Which of 13 lead-doped crystals has a change in volume per atom of 0.9 %, within 0.2 %? We calculate the change in volume per atom one candidate at a time with CHGNet 0.3.0 in the chgnet package. Earlier calculations provide the distance to the site's neighbours of each candidate, listed below.

| candidate | crystal structure | defect | mean distance to neighbours (Å) |
|---|---|---|---|
| CuRhO2 | R-3m | Pb-doped, cell of 28 atoms | 2.433 |
| LiVNiO4 | Cmcm | Pb-doped, cell of 28 atoms | 2.423 |
| GaInAsP | R3m | Pb-doped, cell of 28 atoms | 2.782 |
| Al3Ga4As7 | R3m | Pb-doped, cell of 42 atoms | 2.796 |
| Ca4Te3Se | Pm-3m | Pb-doped, cell of 32 atoms | 3.243 |
| Al2GaIn2P5 | Cm | Pb-doped, cell of 30 atoms | 2.700 |
| AlFeBi2O6 | R3 | Pb-doped, cell of 40 atoms | 2.530 |
| Mg3BN3 | P6_3/mmc | Pb-doped, cell of 42 atoms | 2.490 |
| Li2TaNbO6 | R3 | Pb-doped, cell of 40 atoms | 2.535 |
| NaTiO2 | R3m | Pb-doped, cell of 28 atoms | 2.507 |
| B6P | R-3m | Pb-doped, cell of 28 atoms | 2.244 |
| Sc4AlN5 | R-3m | Pb-doped, cell of 40 atoms | 2.277 |
| GaIn2As2P | P3m1 | Pb-doped, cell of 24 atoms | 2.804 |

Earlier results for lead-doped crystals show that those with a larger distance to the site's neighbours mostly have a smaller change in volume per atom, and this guides the choice.

The search begins with Pb-doped B6P. Its change in volume per atom is 5.8 %. The last value lies above the target, so the next candidate needs a larger distance to the site's neighbours. We choose Pb-doped Al3Ga4As7 (2.796 Å), which gives 2.3 %. The result is too high, so we move to a crystal with a larger distance to the site's neighbours: Pb-doped GaIn2As2P, with 2.804 Å. It gives 1.4 %. We are above the target and move to a larger distance to the site's neighbours: Pb-doped Ca4Te3Se, at 3.243 Å, yields 0.9 %. With this result the crystal matches 0.9 %, and the search stops after four runs.